## On the strain along [001] under uniaxial stress required for a given minimum direct gap of SiO2 (rutile)

At what strain along [001] under uniaxial stress does the minimum direct gap of SiO2 (rutile) reach 8.006 eV, to within 0.030 eV? This question is addressed here by calculations with G0W0@PBE in VASP 6.6.1. Prior to these calculations, all structures were relaxed with PBEsol. The set of settings at which calculations were possible is limited to 0, +1, +2 and +3 %.

The first calculation, at 0 %, gives 8.218 eV.

A value that is too high at an extreme setting leaves only one direction open. Accordingly, +1 % was examined next, and it gave 8.020 eV.

This value meets the target of 8.006 eV within the tolerance, so no further runs are required.